Determination of the thickness of a film with (110) faces that sets the electron affinity of ZnSe (zinc blende)

Question: at which thickness of a film with (110) faces does the electron affinity of ZnSe (zinc blende) reach 3.739 eV, within 0.020 eV? Calculations with PBEsol in VASP are used to answer it. For this search, runs are limited to 6, 10, 13.9 and 17.9 Å.

The first run, at 17.9 Å, gives 4.080 eV. Because the starting setting lies at the edge of the range and its result is too high, the remaining settings all lie on one side. Of these, 10 Å is run next and yields 3.866 eV.

The last step moved the value in the right direction but not far enough. The next run goes further, to 6 Å, and gives 3.744 eV. With this result inside the tolerance of the target, the search is complete.